Calculations with PET-OMat-S in UPET are used to find out which biaxial strain in the (110) plane brings the mean nearest-neighbour distance of MgO (rock salt) to 2.132 Å, to within 0.001 Å. It should be kept in mind that runs are possible only at -1, 0, +1 and +2 %.

The value at 0 %, the first setting tried, is 2.128 Å.

The current result is too low. From physics it is known that stretching a crystal usually moves its atoms apart. Following this, the next run used +2 % and gave 2.142 Å.

A straight line through the last two runs reaches the target at about +0.6 %. The nearest setting available is +1 %, which gives 2.135 Å.

The search ends without a match. The results for 0 % and +1 % bracket the target of 2.132 Å, but both are outside the tolerance, and there is no setting between them. The nearest result is 2.135 Å, from +1 %. Drawing a straight line between the two results gives an estimate of about +0.6 % for the target.